For LaYCuS4 (I4mm), we search for the pressure that yields a change in volume per atom of -11.8 % within 0.5 %, running PET-MAD-S 1.6 calculations in UPET. Only the settings 5, 10, 15 and 20 GPa enter the calculations, so the answer must come from among them.

We begin at 5 GPa and obtain -4.9 %.

With the first run at the edge of the range and its value too high, every remaining candidate lies on one side. The search turns to 10 GPa and obtains -8.8 %.

The two most recent runs define a straight line that meets the target at about 13.8 GPa. The run at 15 GPa, the nearest available setting, gives -12.0 %.

The value now falls within the tolerance, which ends the search after three runs.

The following table collects each run in turn, from first to last.

\begin{tabular}{lr}
\hline
pressure (GPa) & change in volume (\%) \\
\hline
5 & -4.9 \\
10 & -8.8 \\
15 & -12.0 \\
\hline
\end{tabular}